Crystals of space group I4/mmm: screening by volume per atom

Which of these 10 crystals of space group I4/mmm reaches a volume per atom of 18.0 Å³ within 0.5 Å³? Running them in turn with PBE+D4 in VASP 6.6.1. Mean atomic mass is already known for every candidate. Listed below.

```
candidate  mean atomic mass (u)
Cu                        63.55
Sb                       121.76
YNi2P2                    53.65
Ba4Sb2N                  115.26
In                       114.82
Mg                        24.30
Lu2BiN2                  117.39
MoSi2                     50.71
Sn                       118.71
SiO2                      20.03
```

Earlier results on crystals of space group I4/mmm: mean atomic mass and volume per atom mostly rise together. A higher mean atomic mass usually means a larger volume per atom. This guides which candidate to try. Ba4Sb2N first. Result: 36.5 Å³. Too high. Next comes SiO2, whose mean atomic mass is lower at 20.03 u. Its result is 17.8 Å³. The crystal we looked for is found. The search ends.